## Volume per atom of Ga2O3 (C2/m) as a function of share of Ga replaced by Gd

The target is a volume per atom of 12.939 Å³ ± 0.030 Å³ for Ga2O3 (C2/m). The required share of Ga replaced by Gd is found from SevenNet-0 runs in SevenNet. Calculations are available only at 0, 25, 50 and 100 %.

We begin at 100 % and obtain 14.465 Å³. The first run, at an extreme setting, gave a value too high, so only settings on one side remain. 50 % is next and gives 13.025 Å³. The last step did not go far enough. The next run, at 25 %, gives 12.945 Å³. With this result within tolerance, the search for 12.939 Å³ ends.